### Screening crystals that contain selenium by Fermi velocity

The task: find one of 12 crystals that contain selenium whose Fermi velocity is 6.310 ×10⁵ m/s, within 0.200 ×10⁵ m/s. We calculate candidates one by one with PW91 in FLEUR. All structures are first relaxed with PBE. Only then do we compute the values. The mean atomic mass needs no new calculation. The table shows it for each candidate.

| candidate | mean atomic mass (u) |
|---|---|
| Cd2TeSe (R-3m) | 108 |
| YSe (rock salt) | 84 |
| SnSe (NiAs type) | 99 |
| CdSe (rock salt) | 96 |
| TiSe (NiAs type) | 63 |
| LuSe (rock salt) | 127 |
| ZrSe (NiAs type) | 85 |
| HgPSe2 (R-3m) | 97 |
| LaSe (rock salt) | 109 |
| BiSe (rock salt) | 144 |
| TiWSe2 (P-3m1) | 97 |
| ScSe (rock salt) | 62 |

Earlier results for crystals that contain selenium show that those with a higher mean atomic mass mostly have a higher Fermi velocity. We use this to guide the choice.

1. We start with TiSe. The result is 2.531 ×10⁵ m/s.
2. We need a higher value, so we move to a higher mean atomic mass. Cd2TeSe has 108 u and gives 4.467 ×10⁵ m/s.
3. The result lies below the target. The next candidate needs a higher mean atomic mass. We take LuSe (127 u) and get 8.300 ×10⁵ m/s.
4. The last two results give a linear estimate: a mean atomic mass of about 117 u. We take LaSe, at 109 u, as the nearest remaining candidate. It gives 6.284 ×10⁵ m/s.

This is within the tolerance of the target, and the search stops after four runs.